# Finding the isotropic strain that gives SnTe (rock salt) a desired volume per atom

We want to find the isotropic strain at which SnTe (rock salt) has a volume per atom of 32.51 Å³, to within 0.20 Å³, using PBE calculations in the unnamed plane-wave code. Calculations are available only at the following settings: -1, -0.5, 0, +0.5, +1, +1.5, +2, +2.5 and +3 %.

Starting at +2 %, the result is 34.92 Å³.

With the result too high, we can rely on a simple physical fact: a stretched lattice has more volume per atom. The setting that this suggests next is +1.5 %, and it gives 34.41 Å³.

The last two runs, joined by a straight line, suggest about -0.36 %. We therefore try -0.5 %, the nearest available setting, which gives 32.42 Å³.

Since this agrees with 32.51 Å³ within the tolerance, the search is complete after three runs.